Among 13 crystals with the half-Heusler structure that contain tin, which has a maximum zone-centre phonon frequency without LO shift of 252.4 cm⁻¹? We accept a deviation of 4.0 cm⁻¹. The maximum zone-centre phonon frequency without LO shift comes from PET-OMat-S calculations in UPET, one candidate at a time. The volume per atom of every candidate is known from earlier calculations. The table lists them.

```
candidate  volume per atom (Å³)
HfPdSn                    21.44
HfPtSn                    21.63
BaSrSn                    46.77
CuAgSn                    19.77
HfNiSn                    18.94
InCuSn                    22.00
MnAuSn                    21.50
InNiSn                    20.17
LiSnBi                    32.41
MnPtSn                    19.97
YPtSn                     24.58
ThPtSn                    26.38
VCoSn                     16.29
```

For crystals with the half-Heusler structure that contain tin, earlier results show that a larger volume per atom mostly goes with a lower maximum zone-centre phonon frequency without LO shift. This guides the choice.

Starting with HfPdSn, we obtain 180.6 cm⁻¹. The value is too low. Next comes VCoSn, whose volume per atom is smaller, at 16.29 Å³. It gives 251.4 cm⁻¹. That matches the target of 252.4 cm⁻¹. The search ends here.